# Biaxial strain in the (001) plane as a handle on the mean nearest-neighbour distance of CuAu4 (C2/m)

At which biaxial strain in the (001) plane does the mean nearest-neighbour distance of CuAu4 (C2/m) come to 2.697 Å, within 0.001 Å? Calculations with PET-OMat-S in UPET 0.3.1 answer this. Runs can only be set up at the following settings: -1, -0.5, 0, +0.5 and +1 %.

A first calculation at -0.5 % yields 2.702 Å. This is too high, and a single run does not show which way to go, so a second run is made at +0.5 %. It gives 2.691 Å. A straight line through the last two runs reaches the target at about -0.05 %. The nearest available setting is 0 %, which gives 2.698 Å. This result lies within the tolerance, and the search ends here.

Below, each run appears in the order it was made.

```
strain (%)  mean nearest-neighbour distance (Å)
-0.5                                      2.702
0.5                                       2.691
0                                         2.698
```